The question is which thickness of a film with (010) faces brings the mean nearest-neighbour distance of KCSN (Pbcm) to 1.707 Å, within 0.001 Å. Calculations with r2SCAN+rVV10 in the unnamed code answer it. The set of possible settings is limited to 6.6, 9.9, 13.1 and 16.4 Å.

The first run, at 9.9 Å, gives 1.700 Å. The result lies below the target. With one point, the trend is unknown. The next run, at 13.1 Å, gives 1.707 Å. This meets the target of 1.707 Å within the tolerance. The search stops after two runs.